# Finding a crystal with a chosen band gap among crystals that contain magnesium

Which crystal should we pick? The candidates are 11 crystals that contain magnesium. The goal is a band gap of 2.59 eV, within 0.10 eV. We compute the band gap of each candidate separately, with PW91 in SIESTA.

We already know the mean atomic mass for every candidate. Here it is:

```
candidate    structure  mean atomic mass (u)
MgCd4SeS4          R3m                 68.12
Mg4Se3S            R3m                 45.77
Mg3ZnO4         P4/mmm                 25.29
MgO           P4_2/mnm                 20.15
Mg2ZnO3           Immm                 27.00
Mg5In              R32                 39.39
La6MgIn             Cm                121.57
MgHg4SeS4          R3m                103.39
MgHg4Te2Se3        R3m                131.88
MgZn4SeS4          R3m                 49.30
La12Mg2InPb         P1                127.35
```

We can use a trend seen in crystals that contain magnesium. Those with a higher mean atomic mass mostly have a smaller band gap.

We start with La6MgIn. The result is 0.00 eV. To bring the value up, the next candidate has a lower mean atomic mass: Mg5In (39.39 u). The result is 0.00 eV. Since the value is too low, a crystal with a lower mean atomic mass is chosen next. This is MgO, with 20.15 u, and it gives 3.25 eV. From a straight line through the last two results, we expect the target near a mean atomic mass of 24.06 u. Among those left, Mg3ZnO4 is nearest, with 25.29 u. There we get 2.54 eV. That is our crystal. In total we made four runs.